The aim here is to find the pressure for which PbTe (rock salt) has a change in volume per atom of -3.7 %, within 0.1 %, using LDA calculations in CP2K. Runs are limited to 0.5, 1, 1.5 and 2 GPa, and no intermediate settings are available.

Starting at 0.5 GPa, we obtain -1.0 %. At the extreme setting used first, the value was too high. Settings on one side are therefore the only ones left, and 1.5 GPa was tried next. It gave -2.8 %. A straight line through the last two runs reaches the target at about 2.00 GPa. The nearest available setting is 2 GPa, which gives -3.7 %. This agrees with the target of -3.7 % within the tolerance, and the search ends after three runs.